## Finding the thickness of a film with (11-20) faces that gives Zr2CN (R-3m) a target work function

At what thickness of a film with (11-20) faces does the work function of Zr2CN (R-3m) come to 2.71 eV, within 0.01 eV? To find out, we ran PBE calculations in SIESTA 5.4.2 at several settings. Because runs can only be done at 4.9, 6.6, 8.2 and 9.9 Å, the question has to be settled at one of these settings.

The first run, at 4.9 Å, gives 2.86 eV.

Since the extreme setting we began with gave a value that was too high, the search could only proceed in one direction. Running 8.2 Å next gave 2.63 eV.

Since the results at 4.9 Å and 8.2 Å bracket the target, we try 6.6 Å, which lies between them, and get 2.71 eV.

This lies within the tolerance of the target, so the search ends here, after three runs.